Controlling the density of states near the Fermi level of TiW (Cmmm) with the biaxial strain in the (010) plane

The task is to find the biaxial strain in the (010) plane that gives TiW (Cmmm) a density of states near the Fermi level of 1.33 states/eV per atom within 0.01 states/eV per atom. Each run is a PBE+SOC calculation in GPAW. All geometries come from an earlier relaxation with PBE. Only -0.8, 0, +0.8 and +1.6 % are available as settings for the runs.

Starting at 0 %, the result is 1.37 states/eV per atom. That is too high, and one run does not show which way to go, so the second run is at -0.8 %. It gives 1.33 states/eV per atom. That is within the tolerance, so the search stops here.